The aim is to find the pressure at which Si6SnC3 (Cm) has a lattice parameter c of 8.9541 Å, within 0.0080 Å. The runs were made with PET-MAD-S 1.6 in UPET. Calculations can be run only at the settings 0, 3, 6 and 9 GPa, so the answer has to be taken from among these values.

The search starts at 0 GPa, with a result of 9.0701 Å. Here the value is too high, and pressure usually shortens the lattice parameters. This points to 3 GPa as the next setting, which yields 9.0042 Å. Following a straight line through the last two runs, the target lies near 5.3 GPa. The next run uses 6 GPa, the nearest setting, and gives 8.9508 Å. Since this falls within the tolerance, the search is complete after three runs.